### Search among crystals of three elements for a target maximum zone-centre phonon frequency without LO shift

Using CP2K and PBE, the maximum zone-centre phonon frequency without LO shift is calculated for candidates from a set of 9 crystals of three elements, one at a time, until a value within 20.0 cm⁻¹ of 196.3 cm⁻¹ is found. Values of mean nearest-neighbour distance for all candidates are available from earlier calculations and are given in the table.

| candidate | mean nearest-neighbour distance (Å) |
|---|---|
| TiTaC (P3m1) | 2.1544 |
| GaInN2 (P3m1) | 2.0367 |
| HfSiC2 (R3m) | 1.9739 |
| KTlBr2 (P-3m1) | 3.3670 |
| GeSnPb4 (P3m1) | 2.8980 |
| CoNiTe2 (P-3m1) | 2.6523 |
| HfTiS4 (I4_1/amd) | 2.2903 |
| AlNi2W (Heusler) | 2.5584 |
| Si2Ge3Sn (I-4m2) | 2.4865 |

In earlier results for crystals of three elements, crystals with a larger mean nearest-neighbour distance mostly had a lower maximum zone-centre phonon frequency without LO shift, and this is used to direct the search. Candidate 1: HfSiC2. Calculated maximum zone-centre phonon frequency without LO shift: 762.4 cm⁻¹. The value is too high. GeSnPb4, with its larger mean nearest-neighbour distance of 2.8980 Å, is calculated next and yields 157.9 cm⁻¹. Below target. Selecting a smaller mean nearest-neighbour distance: CoNiTe2, mean nearest-neighbour distance 2.6523 Å, result 200.4 cm⁻¹. This is the crystal that was looked for. No further candidates are examined.